In this section I look among 12 crystals of space group I4mm for one whose effective electron mass is 0.74 mₑ, to within 0.02 mₑ. Each candidate was calculated in turn with PBE, using VASP 6.6.1.

For each candidate I already have the band gap from previous calculations, which the following table lists.

| candidate | band gap (eV) |
|---|---|
| SrHf2PbO6 | 3.38 |
| YBiTeO2 | 0.76 |
| Ba4ZrHf2TiO12 | 2.62 |
| Pb5Te3SeS | 0.53 |
| KLi2AuO2 | 2.69 |
| YGaPbO4 | 1.59 |
| SrLuGaO4 | 3.49 |
| Rb6PbO5 | 1.15 |
| Sc4Al2GaN7 | 0.31 |
| LaScPbO4 | 2.10 |
| Cs2SnICl5 | 1.69 |
| BaCaTi2O6 | 2.08 |

In earlier results for crystals of space group I4mm, the band gap and the effective electron mass have mostly risen together, a larger band gap going with a larger effective electron mass. I follow this trend in picking the next candidate. A first calculation, for Cs2SnICl5, gives 0.55 mₑ. Too low. The next choice is therefore Ba4ZrHf2TiO12, with a larger band gap of 2.62 eV. Its result is 0.75 mₑ. The search is over: this is the crystal that meets the target of 0.74 mₑ.